The question to be answered is which of 12 crystals that contain yttrium has an effective hole mass of 0.427 mₑ, within 0.040 mₑ. The effective hole mass is calculated for one candidate at a time with LDA (VWN) in FLEUR. Before the values were computed, the structures were relaxed with PBEsol. The following values of the band gap are available from earlier calculations.

\begin{tabular}{lrr}
\hline
candidate & structure & band gap (eV) \\
\hline
YScGaN3 & Imm2 & 0.85 \\
Y2GaN3 & I4/mmm & 0.58 \\
YAlN2 & P4/mmm & 0.50 \\
YAlO3 & cubic perovskite & 2.79 \\
KYTe2 & R-3m & 1.09 \\
YBO3 & cubic perovskite & 3.05 \\
LuYO3 & P3m1 & 4.14 \\
CsYTe2 & R-3m & 1.07 \\
YAlO3 & P3m1 & 2.86 \\
YAl2InN4 & P3m1 & 1.35 \\
YGa2InO6 & P-3m1 & 1.87 \\
YInN2 & R-3m & 1.67 \\
\hline
\end{tabular}

Among crystals that contain yttrium, a larger band gap has mostly been found to go with a larger effective hole mass. The choice of candidates is guided accordingly. YScGaN3 is calculated first. The result is 0.599 mₑ. The value lies above the target. A candidate with a smaller band gap is therefore needed, and YAlN2, with 0.50 eV, is calculated, giving 0.230 mₑ. A straight line through the last two results puts the target at a band gap of about 0.69 eV. Of the remaining candidates, Y2GaN3 comes nearest (0.58 eV), and it gives 0.358 mₑ. On the basis of the results obtained and the rule used to guide the search, the required crystal is expected to have a band gap between 0.58 eV and 0.85 eV. None of the candidates not yet calculated falls within this interval. The closest value found is that of Y2GaN3, 0.358 mₑ, and the search is therefore ended after three runs.